Finding a crystal with the wanted longitudinal speed of sound among crystals that contain silicon

Which of 16 crystals that contain silicon has a longitudinal speed of sound of 8.368 km/s, within 0.300 km/s? We calculate the longitudinal speed of sound one candidate at a time with PET-MAD-S 1.6 in UPET 0.3.1. The mean atomic mass of each candidate is known beforehand and is shown below.

```
candidate         mean atomic mass (u)
Si7Pb9 (Cm)                        129
Si5PbC6 (P3m1)                      35
SiSn2Pb5 (P3m1)                    163
ZrRuSi2 (Pmc2_1)                    62
WSiGe (Cmmm)                        95
GaSi11 (Cm)                         32
Si5C (P3m1)                         25
BeSiN2 (Pca2_1)                     16
CdMoSiO6 (P312)                     37
W3MoSi8 (Immm)                      73
TiVSiGe (Pm)                        50
NbSi3C4 (P3m1)                      28
MoSiGe (Fdd2)                       66
HfSi3Pb2N8 (C2)                     56
Hg3Os4Si3 (C2/m)                   145
Zn4Si3GeN8 (P1)                     33
```

For crystals that contain silicon, earlier calculations suggest that the mean atomic mass and the longitudinal speed of sound tend to move in opposite directions: a higher mean atomic mass mostly means a lower longitudinal speed of sound. That guides which candidate to try.

Our first calculation is for HfSi3Pb2N8 and gives 5.755 km/s. That is too low, so a crystal with a lower mean atomic mass is next: BeSiN2, whose mean atomic mass is 16 u. It gives 11.108 km/s. The value lies above the target, and TiVSiGe, whose mean atomic mass of 50 u is higher, is tried next. The result is 5.854 km/s. Too low a value calls for a lower mean atomic mass. The candidate Si5C, with 25 u, is calculated next and gives 8.653 km/s. With that, the crystal we were after is found, after four runs.